TiWMo2Te8 (Pmm2): biaxial strain in the (010) plane needed for a given mean nearest-neighbour distance

Goal: find the biaxial strain in the (010) plane at which the mean nearest-neighbour distance of TiWMo2Te8 (Pmm2) reaches 2.744 Å, within 0.002 Å. Calculated with rev-vdW-DF2 in VASP. Settings are limited to -1.5, 0, +1.5 and +3 %. Other values cannot be run.

Run 1, at +1.5 %, gives 2.748 Å. Value too high at this point. Stretching a crystal usually moves its atoms apart, so we try -1.5 % next. The run gives 2.731 Å. Bracketed between -1.5 % and +1.5 %. At 0 %: 2.739 Å. None of the settings gives a result within the tolerance. The target, 2.744 Å, lies between the results of the neighbours 0 % and +1.5 %. +1.5 % is nearest, with 2.748 Å. A straight line between them gives about +0.8 % at the target.